Which of 13 crystals that contain arsenic has an effective electron mass of 0.08 mₑ, within 0.02 mₑ? To answer this, the effective electron mass is computed with PBEsol, using Quantum ESPRESSO 7.5, for one candidate at a time. The atomic positions and cell shapes were optimized in advance with another method, PBE. From earlier calculations, the minimum direct gap is known for every candidate. The values are shown below.

| candidate | structure | minimum direct gap (eV) |
|---|---|---|
| Li2TaAsO6 | R3 | 2.966 |
| CaCdAsI | Pmm2 | 1.351 |
| Al5As3P2 | R3m | 1.938 |
| RuOsAs4 | P2/m | 0.737 |
| Al4AsP3 | R3m | 2.150 |
| AlGa2As3 | Imm2 | 0.601 |
| CaMgAsI | Pmm2 | 1.268 |
| Hg2As3I | C2/c | 0.674 |
| Al4SbAs3 | R3m | 0.537 |
| CsBa2AsCl2 | P-6m2 | 0.983 |
| Ga3As2P | P3m1 | 0.452 |
| AsH4F | P6_3mc | 4.983 |
| Al3AsP2 | P3m1 | 2.251 |

Among crystals that contain arsenic, a larger minimum direct gap has mostly gone with a larger effective electron mass in earlier results, and the search makes use of this.

The first calculation is made for Al3AsP2 and yields 0.32 mₑ. The value exceeds the target. The next choice is CsBa2AsCl2, which has a smaller minimum direct gap of 0.983 eV, and the calculation gives 0.31 mₑ. The result lies above the target, so the search turns to Ga3As2P, whose minimum direct gap of 0.452 eV is smaller. Its calculated value is 0.03 mₑ. A straight line through the last two results places the target at a minimum direct gap of about 0.547 eV. Of the remaining candidates, Al4SbAs3 comes nearest, with 0.537 eV, and it gives 0.09 mₑ. This is close enough to the target of 0.08 mₑ, and the search among the crystals ends here.